Search over biaxial strain in the (0001) plane for ZnSiSbAs (R3m). Goal: in-plane stress 1.076 GPa ± 0.100 GPa. Each run uses PBE in VASP. The available settings are limited to -1, -0.5, +0.5 and +1 %.

The search begins at −1 %, with a result of −1.063 GPa. More stretching needs more tensile stress. With the value too low, the next run uses −0.5 % and gives −0.526 GPa. By a linear estimate the target lies at about +0.99 %. The next run is at the nearest available setting, +1 %: 1.029 GPa. The result lies within tolerance. Total: three runs.